### Finding the biaxial strain in the (0001) plane that gives SiGe3 (R3m) the wanted volume per atom

The task is to find the biaxial strain in the (0001) plane that brings the volume per atom of SiGe3 (R3m) to 21.55 Å³, within 0.05 Å³, using PBEsol in GPAW. Before guessing, remember that the setting can only be -2.25, -1.5, -0.75 and 0 %, because those are the runs we are able to do.

Our first run is at 0 %, and it returns 22.19 Å³. So far the result is too high. We know that stretching a crystal usually gives it more volume. That points us to -0.75 %, which comes out at 21.92 Å³. From a linear estimate based on the last two runs, the target should be near -1.78 %, so the next run is at -1.5 %, the nearest available, giving 21.66 Å³. Since the step was in the right direction but too small, -2.25 % is next, and it gives 21.40 Å³. Neither -2.25 % nor -1.5 % gets within the tolerance, even though 21.55 Å³ lies between their results and they are neighbouring settings. So no setting fits. -1.5 % is the nearer one at 21.66 Å³, and a straight-line estimate gives about -1.82 %.

Here are all the runs from above, listed in the order they were done.

| strain (%) | volume per atom (Å³) |
|---|---|
| 0 | 22.19 |
| -0.75 | 21.92 |
| -1.5 | 21.66 |
| -2.25 | 21.40 |